**Searching over the share of Zr replaced by Hf for a wanted mean nearest-neighbour distance in BaZrS3 (Pnma)**

The question is at what share of Zr replaced by Hf the mean nearest-neighbour distance of BaZrS3 (Pnma) equals 2.6534 Å, give or take 0.0010 Å. Each run is an r2SCAN calculation in VASP 6.6.1. Only a fixed set of settings can be run here: 0, 25, 50, 75 and 100 %.

The search begins at 100 %, with a result of 2.6495 Å. We started at the end of the range, and the result came out too low. That leaves settings on one side only. Next is 75 %, which gives 2.6504 Å. The last step helped but fell short, so we go on to 50 %, which gives 2.6540 Å. That is within the tolerance, so the search stops here. For exactly 2.6534 Å, interpolation between the runs gives roughly 54.2 %.